Our goal here: a volume per atom of 10.507 Å³ for ZrTiN2 (R-3m), within 0.040 Å³, by choosing the right pressure. All runs are done with PBE in Quantum ESPRESSO. Runs can only be done at the following settings: 0, 5, 10 and 20 GPa.

Our starting point is 5 GPa, with a result of 10.666 Å³. A value that is too high has to be corrected, and because pressure lowers the volume per atom, the correction means going to 20 GPa. That run gives 10.156 Å³. From the last two runs, a linear estimate puts the target at roughly 9.7 GPa. We run at 10 GPa, as close as we can get, and obtain 10.481 Å³. We stop at 10 GPa, where the value of 10.481 Å³ meets the target. In total we made three runs.